The question is which of 11 crystals of space group R-3m has a minimum direct gap of 0.586 eV, within 0.100 eV. The minimum direct gap is calculated for one candidate at a time with PBE in SIESTA 5.4.2.

For each candidate, the table below gives the mean nearest-neighbour distance obtained in previous calculations.

| candidate | mean nearest-neighbour distance (Å) |
|---|---|
| SnPb6S7 | 2.9998 |
| ScBN2 | 1.9911 |
| YSc2Al2N5 | 2.1940 |
| NaYO2 | 2.3663 |
| YSc2Ga2N5 | 2.2398 |
| LaCuO2 | 1.9898 |
| TlBiTe2 | 3.2685 |
| NaBiS2 | 2.8936 |
| Sr2SO | 2.7672 |
| CuScO2 | 1.9247 |
| Zn2Al3GaO8 | 1.9527 |

Earlier results for crystals of space group R-3m show that those with a larger mean nearest-neighbour distance mostly have a smaller minimum direct gap. This guides the choice of the next candidate.

Starting with NaYO2, one obtains 4.285 eV. This is too high, so a crystal with a larger mean nearest-neighbour distance is taken next: TlBiTe2, with a mean nearest-neighbour distance of 3.2685 Å. It gives 0.534 eV. With this result the search among the crystals is complete, after two runs.